The question is which of 15 crystals of four elements has a formation energy of -0.66 eV/atom, within 0.10 eV/atom. The formation energy is calculated with PBEsol in VASP, one candidate at a time. The candidates and their mean nearest-neighbour distance, as known from earlier calculations, are set out below.

| candidate | structure | mean nearest-neighbour distance (Å) |
|---|---|---|
| Al2Co2CuPt | P-4m2 | 2.43 |
| Pd3Ir3Si2Ge | P-6 | 2.44 |
| ZrHfTi4N6 | C2/m | 2.12 |
| Nb6AlSiC4 | P-6m2 | 2.28 |
| TiVMnFe | P4mm | 2.47 |
| NbSi5Ge3C3 | P3m1 | 2.15 |
| BaTiAl2O6 | P2_1/m | 1.86 |
| GaIn3SbP3 | Amm2 | 2.49 |
| Al2In2AsP3 | P3m1 | 2.45 |
| Sr3Zn6Sb5As | P31m | 2.74 |
| Zr2Hf3CrN6 | P2/m | 2.19 |
| AlGa2BAs4 | Pm | 2.27 |
| ZrNbGe2O8 | I-4m2 | 1.82 |
| Zn3CdSe3S | R3m | 2.41 |
| MgV3Cu3Pd | P4mm | 2.57 |

For crystals of four elements, earlier calculations indicate that the formation energy is mostly higher where the mean nearest-neighbour distance is larger. The search made use of this.

1. The search begins with Sr3Zn6Sb5As, which gives -0.49 eV/atom.
2. The result lies above the target, and the search moves to a smaller mean nearest-neighbour distance. For GaIn3SbP3 (2.49 Å) the calculation yields -0.17 eV/atom.
3. The outcome for GaIn3SbP3 runs counter to the expected trend, so the mean nearest-neighbour distance cannot be the sole guide. Since the value exceeds the target, the next candidate is Zn3CdSe3S, whose mean nearest-neighbour distance is smaller at 2.41 Å. Its result is -0.65 eV/atom.

This crystal is therefore the one that was sought, and the search ended there.